Question: which of 10 crystals of two elements has a mean nearest-neighbour distance of 2.77 Å, within 0.03 Å? The mean nearest-neighbour distance is calculated with PBEsol in VASP, one candidate at a time.

Each candidate's mean atomic mass is known beforehand and listed below.

```
candidate   structure  mean atomic mass (u)
W2Mo3            C2/m                 131.1
Au4C3            R-3m                 117.7
Al4C3            R-3m                  20.6
PtTe             R-3m                 161.3
Cu5Pt            P2/m                  85.5
Nb7Cu6           R-3m                  79.4
InCu             Imma                  89.2
HgPd3      Cu3Au type                 130.0
BaAg5          P6/mmm                 112.8
EuAl4          I4/mmm                  52.0
```

For crystals of two elements, earlier results suggest that the mean nearest-neighbour distance is mostly larger where the mean atomic mass is higher, so the choice follows the mean atomic mass.

1. The search starts with Nb7Cu6, which gives 2.55 Å.
2. To go up, the next choice is BaAg5, whose mean atomic mass of 112.8 u is higher. It gives 2.90 Å.
3. A straight line through the two latest results reaches the target at a mean atomic mass of about 100.4 u. Next is InCu, the closest left at 89.2 u, giving 2.61 Å.

Search closed without a match. The results so far and the search rule place the wanted crystal at a mean atomic mass between 89.2 u and 112.8 u, but none of the untried candidates falls in that range. The closest result was that of BaAg5, at 2.90 Å.